Our task is to find a crystal. It should have a density of states near the Fermi level of 0.687 states/eV per atom, within 0.009 states/eV per atom. The candidates are 9 crystals of space group I4/mmm that contain mercury, and we calculate them one by one with r2SCAN in VASP. Before these calculations, the structures were relaxed. The method used for that step was PBEsol. Each candidate has a known mean atomic mass. The following table lists them.

| candidate | mean atomic mass (u) |
|---|---|
| ZnHg2N2 | 98.9 |
| CaHg2Sb2 | 137.0 |
| CdHg3 | 178.5 |
| AlHg3 | 157.2 |
| ZnHg3 | 166.8 |
| HgSn4S5 | 83.6 |
| Hf2Hg | 185.9 |
| InHg3 | 179.1 |
| GaHg3 | 167.9 |

The mean atomic mass is a good guide here. For crystals of space group I4/mmm that contain mercury, earlier results show that a higher mean atomic mass mostly means a higher density of states near the Fermi level. We choose candidates with this in mind.

1. The search starts at CdHg3. There the density of states near the Fermi level is 0.315 states/eV per atom.
2. The target is higher than this. We move to a crystal with a higher mean atomic mass. That is Hf2Hg, at 185.9 u. The result is 0.687 states/eV per atom.

This crystal is the one we wanted. The search ends after two runs.